For CoTe2 (Pnnm), at which thickness of a film with (010) faces does the mean nearest-neighbour distance come to 2.4919 Å within 0.0010 Å? This is settled by PBEsol calculations in the unnamed plane-wave code. We can run at 9.3, 12.4, 15.5 and 18.6 Å and at no other settings.

Starting at 9.3 Å, the result is 2.4707 Å.

As the opening run used the end-most setting and the result was too low, the search can only go one way from here. 12.4 Å gave 2.4752 Å.

The change was in the right direction but too small, so 15.5 Å, further along, is tried next. It gives 2.4837 Å.

The last step went the right way but not far enough, so the next run is at 18.6 Å, further on. It gives 2.4918 Å.

18.6 Å gives 2.4918 Å, close enough to 2.4919 Å. Search closed after four runs.